# Exercise: the biaxial strain in the (0001) plane that gives MgCdS2 (R-3m) a chosen strain normal to the plane

Problem: for MgCdS2 (R-3m), which biaxial strain in the (0001) plane brings the strain normal to the plane to -0.665 % within 0.100 %? Each trial is an LDA calculation in SIESTA 5.4.2. We may compute the crystal at -1.5, -0.75, +0.75 and +1.5 % and at no other setting.

We begin at -1.5 % and obtain 1.214 %. With the value too high and given that a crystal that is stretched in a plane usually gets thinner across it, the search moves to -0.75 %. Result: 0.609 %. Drawing a straight line through the last two points puts the target near +0.83 %. We run the nearest setting, +0.75 %, and get -0.601 %. This lies within the tolerance, so the search ends after three runs.